A search through crystals of four elements for a wanted value of effective electron mass

We look for a crystal with an effective electron mass of 0.626 mₑ, give or take 0.030 mₑ, among 15 crystals of four elements. The calculations use PBEsol in Quantum ESPRESSO and are done for one candidate at a time.

Before the search, we gather the band gap of each candidate from earlier calculations into a table.

| candidate | structure | band gap (eV) |
|---|---|---|
| NaSbSeO | R3m | 1.28 |
| Al3Ga2As4P | I-4m2 | 1.12 |
| MgZn4Se2S3 | R3m | 1.62 |
| Ba2HfTiO6 | P4mm | 2.47 |
| Cs2InAgCl6 | Fm-3m | 0.78 |
| CsSbP2O8 | P-3 | 3.16 |
| Ga2Tl2SeS3 | Pma2 | 0.42 |
| YScGaN3 | I4mm | 0.61 |
| Sr2HfTiO6 | C2/m | 2.74 |
| Zn2CdHgS4 | R3m | 0.56 |
| TiGe2SnO6 | P4/mmm | 1.52 |
| AlGa5In2N8 | Cm | 1.14 |
| AlGaIn4P6 | P1 | 0.97 |
| AlInB6N8 | Cm | 1.89 |
| ZnCd2SeS2 | Imm2 | 1.00 |

Among crystals of four elements, a larger band gap mostly goes with a larger effective electron mass, according to earlier results. This helps us choose the next candidate. Starting with Al3Ga2As4P, we find an effective electron mass of 0.133 mₑ. The result is below the target. The next candidate should have a larger band gap, so we take Sr2HfTiO6 (2.74 eV) and obtain 0.729 mₑ. The linear estimate from the last two results is a band gap of about 2.46 eV. We take Ba2HfTiO6, whose band gap of 2.47 eV is nearest, and obtain 0.646 mₑ. Since this crystal meets the target, the search is finished after three runs.